Target: a volume per atom of 14.25 Å³ for Li2TaNbO6 (Amm2), within 0.10 Å³. To get there, the share of Li replaced by Na is changed and each run is calculated in SevenNet with SevenNet-0+D3(BJ). Calculations are limited to 0, 25, 50, 75 and 100 %.

The first setting tried is 50 %, which gives 15.49 Å³.

With the value above target, the next run goes to 0 % to see the trend. It gives 14.20 Å³. Target reached, and the search ends after two runs.